**Reaching a target strain normal to the plane in InN (wurtzite) by adjusting the biaxial strain in the (0001) plane**

The target is a strain normal to the plane of -2.3 % for InN (wurtzite), with a tolerance of 0.2 %. Runs with PBE in GPAW 26.7.0 are made at different values of the biaxial strain in the (0001) plane until it is met. Calculations are available only at -3, -1.5, +1.5 and +3 %.

The initial run is made at -3 % and gives 2.2 %.

So far the value is too high. The relevant fact is that a crystal that is stretched in a plane usually gets thinner across it. Accordingly, +1.5 % is tried next. Its result is -1.1 %.

The last two runs define a straight line that meets the target at roughly +3.1 %. The setting +3 % lies closest to this. It gives -2.3 %.

The target of -2.3 % is thus met within the tolerance. The search ends after three runs.